Among crystals of space group P2/m: a crystal with a specified effective hole mass

Target: an effective hole mass of 0.254 mₑ, within 0.050 mₑ, among 11 crystals of space group P2/m. Each candidate is calculated in turn using r2SCAN in VASP 6.6.1. Before the calculations, the structures were relaxed using PBEsol.

The table sets out the minimum direct gap of every candidate, as known from earlier calculations.

| candidate | minimum direct gap (eV) |
|---|---|
| Hf3GeO8 | 3.1 |
| MgInSe2I | 1.3 |
| NaLaMg4P4 | 1.3 |
| YAl2InN4 | 2.1 |
| LaScO3 | 3.5 |
| Y5InN6 | 1.1 |
| Y2ScInN4 | 1.2 |
| NaLaMg4Bi4 | 0.8 |
| SiGe2SnO8 | 2.5 |
| Sc2InBN4 | 1.6 |
| NaLaMg4Sb4 | 0.8 |

For crystals of space group P2/m, earlier data link a larger minimum direct gap to a larger effective hole mass in most cases, and this steers the selection.

The search starts with Sc2InBN4, which gives 0.680 mₑ. The last result is too high, so a crystal with a smaller minimum direct gap comes next: NaLaMg4Bi4, at 0.8 eV. It gives 0.206 mₑ. The search ends with this crystal, which meets the target after two runs.